**Tuning the volume per atom of SnSiO4 (Cmmm) by biaxial strain in the (001) plane**

Target: a volume per atom of 9.96 Å³ for SnSiO4 (Cmmm), within 0.01 Å³. Calculations with rigid-ion Morse in LAMMPS search over biaxial strain in the (001) plane. Only the settings -1.5, -1, -0.5 and 0 % are available for runs.

At 0 %, the result is 10.08 Å³.
The value so far is too high. Since stretching a crystal usually gives it more volume, the next run uses -0.5 %, which gives 10.02 Å³.
The last two runs, joined by a straight line, point to about -1.00 %. -1 % is the closest available and gives 9.96 Å³.
The result lies within tolerance, and the search is complete after three runs.